## Dependence of the strain normal to the plane of MgZn3O4 (P3m1) on biaxial strain in the (0001) plane

The biaxial strain in the (0001) plane at which MgZn3O4 (P3m1) has a strain normal to the plane of -2.34 % (tolerance 0.20 %) is determined from a series of PBE calculations with the unnamed code. Calculations are available only at -2.4, -1.2, +1.2 and +2.4 %.

Starting at +1.2 %, the value obtained is -1.18 %.

It is known that a crystal that is stretched in a plane usually gets thinner across it. As the value so far is too high, the search continued with +2.4 %. The result was -2.45 %. The deviation from the target -2.34 % is within the tolerance, so the search stops here.